### Tuning the volume per atom of TiPtSi (half-Heusler) by biaxial strain in the (001) plane

The target is a volume per atom of 16.54 Å³ for TiPtSi (half-Heusler), to within 0.02 Å³. The setting varied is biaxial strain in the (001) plane, and each run uses r2SCAN in VASP 6.6.1. Of all possible settings, only -2.4, -1.6, -0.8 and 0 % are covered by calculations.

The first run, at 0 %, gives 16.86 Å³. So far the result is too high, and stretching a crystal usually gives it more volume. The search therefore moves to −0.8 %, which gives 16.74 Å³.

On a straight line through the previous two results the target falls at about −2.13 %. Running at −2.4 %, the nearest setting, gives 16.53 Å³. That result meets the target of 16.54 Å³ within the tolerance, so no further runs are needed.